Target shear modulus 86.7 GPa, tolerance 5.0 GPa, among 12 crystals of three elements. Calculations one candidate at a time, MACE-MPA-0 in MACE.

Known mean nearest-neighbour distance per candidate, taken from previous calculations:

| candidate | structure | mean nearest-neighbour distance (Å) |
|---|---|---|
| Al2SnO5 | Cmcm | 1.8966 |
| Al3InSe6 | Cm | 2.4605 |
| Sc3Al2N5 | I4/mmm | 2.0437 |
| Ni3Sn2Sb2 | C2/m | 2.6248 |
| Ta3NbO8 | P4/mmm | 2.1419 |
| In2Ni3Pd | P-6m2 | 2.5790 |
| Zr3NbO8 | Pmmm | 2.2025 |
| Hf3NbO8 | P2/m | 2.0861 |
| LiIn2Cu3 | P6_3/mmc | 2.5567 |
| K2TiO3 | Immm | 2.1977 |
| Si3GeO8 | C2/m | 1.7888 |
| Ga2AsP | R-3m | 2.5836 |

The choice of candidate relies on earlier results for crystals of three elements, in which a larger mean nearest-neighbour distance mostly came with a lower shear modulus. Starting with Sc3Al2N5, the shear modulus comes out as 143.2 GPa. The result is too high. The next candidate is Al3InSe6, with a larger mean nearest-neighbour distance of 2.4605 Å. It gives 21.6 GPa. Straight-line estimate: mean nearest-neighbour distance 2.2374 Å. Next: Zr3NbO8, at 2.2025 Å. Result 89.4 GPa. This crystal meets the target within tolerance, found after three runs. End of search.